For Ga2PN (P3m1), the biaxial strain in the (0001) plane is sought at which the volume per atom comes to 14.662 Å³, with a tolerance of 0.040 Å³. Each run uses PBEsol as implemented in VASP 6.6.1. The available runs are restricted to the settings -3.6, -2.4, -1.2 and 0 %.

The first run, at 0 %, gives 15.514 Å³.

As the current value is too high and stretching a crystal usually gives it more volume, the search moves to −2.4 %. The result there is 14.948 Å³.

Drawing a straight line through the two most recent results gives about −3.6 % for the target. The run at −3.6 %, the nearest available setting, gives 14.677 Å³.

This lies within the tolerance, and the search is complete after three runs.